Adjusting share of Se replaced by Te to reach a target volume per atom for ZnHgSeS (P3m1)

The aim is to find the share of Se replaced by Te at which the volume per atom of ZnHgSeS (P3m1) reaches 28.02 Å³, within 0.10 Å³. This is determined with PBE calculations in GPAW 26.7.0. Runs are available at 0, 25, 50, 75 and 100 % and at no intermediate or further settings.

The first run, at 0 %, gives 25.19 Å³. The first run used a setting at one end of the available range, and the result was too low. Only settings on one side are therefore left, and 50 % was run next. It gave 26.60 Å³.

The change was in the right direction but too small. Going further, to 100 %, gives 28.07 Å³. This meets the target within the tolerance. The search stops here, with three runs made in total.

For reference, the runs described above are collected in the table below in the order in which they were made.

| share replaced (%) | volume per atom (Å³) |
|---|---|
| 0 | 25.19 |
| 50 | 26.60 |
| 100 | 28.07 |